Which biaxial strain in the (0001) plane gives ZrN (NiAs type) the wanted mean nearest-neighbour distance

For ZrN (NiAs type), we look for the biaxial strain in the (0001) plane at which the mean nearest-neighbour distance equals 2.292 Å to within 0.001 Å. Each run uses PBE in Quantum ESPRESSO. Calculations can be done at -1.5, -1, -0.5 and 0 % only, which sets the resolution of the answer.

At 0 %, the first result is 2.298 Å. The current result is too high, and stretching a crystal usually moves its atoms apart. The search accordingly continues with −0.5 % and obtains 2.293 Å. The result is close enough to 2.292 Å, and no further runs are needed.